For NaMnF4 (Cmmm) we ask which pressure gives a change in volume per atom of -15.60 % within 0.80 %. The answer comes from a series of PET-OMat-S calculations carried out in UPET. Only 5, 10, 15 and 20 GPa can be chosen as settings for a run.

We begin with 15 GPa, which gives -17.53 %.

That is too low, and from a single run we cannot tell which way to go. A second run at 10 GPa gives -13.65 %. Here the search ends without a match. The results for 10 GPa and 15 GPa lie on either side of -15.60 %, and both are outside the tolerance. The better of the two is 15 GPa, at -17.53 %. Linear interpolation puts the target at about 12.5 GPa.